The aim is to find the biaxial strain in the (0001) plane at which Al2PN (R3m) has a strain normal to the plane of -0.3 %, to within 0.1 %. I use PBE in VASP 6.6.1. I can run calculations only at the following settings: -1.5, -0.75, +0.75 and +1.5 %.

At +1.5 %, the result is -0.6 %. My current result is too low, and a crystal that is stretched in a plane usually gets thinner across it. I therefore chose -0.75 % and obtained 0.3 %. Drawing a straight line through the last two results puts the target near +0.75 %. At +0.75 %, the nearest setting, I obtain -0.3 %. This run, at +0.75 % with -0.3 %, meets the target. I stop here after three runs.

All runs from this brief appear below in the order in which they were made.

\begin{tabular}{lr}
\hline
strain (\%) & normal strain (\%) \\
\hline
1.5 & -0.6 \\
-0.75 & 0.3 \\
0.75 & -0.3 \\
\hline
\end{tabular}